This search looks for the pressure that brings the lattice parameter a of TiGeO4 (F-43m) to 8.0445 Å. A deviation of up to 0.0070 Å is accepted. All runs use rigid-ion Morse in LAMMPS. Calculations could be carried out at 0, 1.5, 3, 4.5 and 6 GPa and at no other settings.

At 3 GPa, the calculation yields 8.0111 Å.

The result so far is too low. It is known that pressure usually shortens the lattice parameters. The next run therefore uses 1.5 GPa. It gives 8.0467 Å. The result falls within the tolerance. In total, the search took two runs.